# Screening crystals that contain tin for a given band gap

Among 10 crystals that contain tin, we look for a band gap of 2.7 eV, within 0.1 eV. The band gap of each candidate is calculated in turn, with r2SCAN in the unnamed plane-wave code. The table below lists the volume per atom of each candidate, taken from earlier calculations.

```
candidate            volume per atom (Å³)
SnO2 (CdI2 type)                     14.0
SnO2 (Pbcn)                          11.9
Si2Sn (cubic Laves)                  18.5
SnO2 (P4_2/mnm)                      12.1
SnO (P-62m)                          16.7
SnO2 (P2_1/c)                        12.1
Cu2ZnSnS4 (I-4)                      19.8
HfSn3 (Cu3Au type)                   23.8
Si3Sn (R3m)                          23.5
Si3Sn (Fm-3m)                        18.0
```

Earlier results for crystals that contain tin show that those with a larger volume per atom mostly have a smaller band gap. We use this to guide the choice.

We begin with Si3Sn (R3m), which gives 0.4 eV. We fell short, so next comes SnO2 (CdI2 type), whose volume per atom of 14.0 Å³ is smaller. Its result is 2.8 eV. That is within the tolerance, so this crystal is the one we wanted.